Which of 10 crystals of three elements has a longitudinal speed of sound of 6.17 km/s, to within 0.20 km/s? To answer this, the longitudinal speed of sound is calculated with SevenNet-0 in SevenNet for one candidate at a time. Earlier calculations provide the mean nearest-neighbour distance for every candidate, as given in the following table.

| candidate | structure | mean nearest-neighbour distance (Å) |
|---|---|---|
| Hf3C2N | Immm | 2.295 |
| Mg6TeSe5 | P3m1 | 2.613 |
| AlCoAg | P3m1 | 2.537 |
| Be4Te3O | P-43m | 1.988 |
| ZnSnO3 | R3c | 2.036 |
| V5CrSi2 | P-4m2 | 2.379 |
| Ti2Si3C5 | P3m1 | 1.928 |
| VCrB2 | P-1 | 1.982 |
| ZrHfMn4 | P6_3mc | 2.583 |
| NaAlTe2 | P3m1 | 2.689 |

For crystals of three elements, earlier results suggest that a larger mean nearest-neighbour distance usually accompanies a lower longitudinal speed of sound, and the candidates are chosen with this in mind.

The first candidate is NaAlTe2, for which the longitudinal speed of sound comes out as 2.57 km/s. This result is too low, so a crystal with a smaller mean nearest-neighbour distance is taken next: ZnSnO3, with a mean nearest-neighbour distance of 2.036 Å. It gives 6.25 km/s. Accordingly, this is the crystal that was looked for, and no further candidates need be examined.